The task: find, among 9 films that contain titanium, a crystal whose ionisation energy comes within 0.1 eV of 4.7 eV. Quantum ESPRESSO 7.5 computes one candidate after the other with PBE. Earlier work has calculated the band gap for all candidates. The table lists them.

```
candidate        crystal structure                    film  band gap (eV)
TiSnSe4(110)                  Imma                   5.3 Å          0.474
SrCaTi2O6(100)               I-42m                   8.2 Å          2.431
Mg2TiGeO6(0001)                  –  9 Å, Ge at the surface          3.447
RbNaTiF6(110)                F-43m                  12.0 Å          4.385
TiPtSi(110)           half-Heusler                  10.4 Å          0.145
Ti3S2O4(001)                     –   9 Å, S at the surface          0.637
TiSnO4(100)                  I-4m2                   3.9 Å          2.777
ZrTiO4(010)               P2_12_12                  12.8 Å          2.767
Rb2TiCl6(111)                Fm-3m                  17.7 Å          2.218
```

The search draws on a trend in earlier results for films that contain titanium. Those with a larger band gap mostly show a higher ionisation energy.

1. For TiPtSi(110), the first candidate, the calculation returns 4.2 eV.
2. The result falls short. The next candidate, Ti3S2O4(001), has a larger band gap of 0.637 eV and yields 6.1 eV.
3. The last two results, joined by a straight line, suggest a band gap of about 0.274 eV. Among those left, TiSnSe4(110) (0.474 eV) fits best. Its result is 5.6 eV.

The search rule and the data collected over three runs agree on where to look: a band gap between 0.145 eV and 0.474 eV. The list of untried candidates, however, holds nothing in that interval, and the search ends there. Of all the crystals tested, TiPtSi(110) comes closest, with 4.2 eV.